The aim is to find, among 13 crystals of space group P3m1 that contain carbon, one whose maximum zone-centre phonon frequency without LO shift is 774 cm⁻¹ within 6 cm⁻¹. Candidates are done one at a time, with PBEsol in the unnamed plane-wave code.

The candidates and their mean nearest-neighbour distances from earlier calculations are listed in the table.

| candidate | mean nearest-neighbour distance (Å) |
|---|---|
| Ta2NbSiC4 | 2.00 |
| Ta2Nb2CN | 2.16 |
| Hf2VCN2 | 2.17 |
| TaSi2C3 | 1.93 |
| Si5PbC6 | 1.90 |
| In2CS | 2.27 |
| Hf3Al2WC2 | 2.37 |
| TiMoSiC3 | 1.95 |
| TiNbC | 2.13 |
| HfMoCN | 2.20 |
| TiMo2SiC4 | 1.97 |
| TiNb2WC4 | 2.08 |
| Ge7C | 2.28 |

For crystals of space group P3m1 that contain carbon, earlier results link mean nearest-neighbour distance and maximum zone-centre phonon frequency without LO shift. A larger mean nearest-neighbour distance usually comes with a lower maximum zone-centre phonon frequency without LO shift. The next candidate is chosen on this basis.

The search starts with Si5PbC6. The result is 933 cm⁻¹. That is too high. The next candidate has a larger mean nearest-neighbour distance. It is Ta2Nb2CN, at 2.16 Å, and it gives 653 cm⁻¹. A linear estimate from the last two results gives a mean nearest-neighbour distance of about 2.05 Å. The nearest remaining candidate is TiNb2WC4, with 2.08 Å. Its result is 701 cm⁻¹. That is too low. The next candidate has a smaller mean nearest-neighbour distance. It is TiMo2SiC4, at 1.97 Å, and it gives 778 cm⁻¹. This crystal matches the target. The search ends after four runs.